Here is the question. At which biaxial strain in the (001) plane does the strain normal to the plane of WMo2 (C2/m) reach -0.9 %, within 0.2 %? We answer it with PET-OMAD-S calculations in UPET 0.3.1. The catch is that runs exist for -2, -1, +1 and +2 % and for nothing in between.

Start with -1 %. The value comes out at 1.0 %. The value came out too high. What we know is that a crystal that is stretched in a plane usually gets thinner across it. So +1 % is the sensible next step. It gives -1.0 %. That result falls inside the tolerance. The search ends here, with two runs in total.